## Picking a crystal from crystals of space group I4/mmm by its density

One of 10 crystals of space group I4/mmm is wanted with a density of 7.3 g/cm³, within 0.1 g/cm³. Candidates are calculated one at a time with PBE, using VASP.

The following table gives the known mean atomic mass for every candidate.

```
candidate    mean atomic mass (u)
Al2Co                          38
CaAu2Si2                       98
Na2Li4CdCl8                    31
GdPd2P2                        86
Ag3AuCl4                       83
Ni2Ir3Si10                     65
HfSi2                          78
Ca4Bi2O                        85
BaNi2Ge2                       80
Ba2HfS4                        83
```

Among crystals of space group I4/mmm, the mean atomic mass and the density tend to rise together in earlier results, so a higher mean atomic mass points to a higher density. This helps decide where to look.

1. First in line is Na2Li4CdCl8, with a calculated density of 2.5 g/cm³.
2. The result falls short, which calls for a crystal with a higher mean atomic mass. The choice falls on GdPd2P2, at 86 u, and the calculation gives 8.5 g/cm³.
3. Drawing a straight line through the two latest results suggests a mean atomic mass of roughly 75 u. The nearest remaining candidate is HfSi2, at 78 u, which yields 8.0 g/cm³.
4. A linear estimate places the target at a mean atomic mass of around 67 u, so the next candidate is Ni2Ir3Si10, whose mean atomic mass is 65 u. It gives 7.3 g/cm³.

That is within the tolerance, so this crystal is the one the search was looking for, found after four runs.